# Finding the biaxial strain in the (11-20) plane that gives Y3Cu2 (P6_3/m) the wanted density

The question was at which biaxial strain in the (11-20) plane the density of Y3Cu2 (P6_3/m) comes to 5.374 g/cm³, within 0.006 g/cm³. I answered it by calculations with PET-OMat-S in UPET. Only the settings 0, +1, +2 and +3 % can be run, and no values in between.

At +1 %, the first calculation gave 5.417 g/cm³. With the result too high, I relied on the fact that stretching a crystal usually lowers its density. That points towards +2 %, which gave 5.376 g/cm³. As this is within the tolerance, no further runs were needed. The search took two runs in total.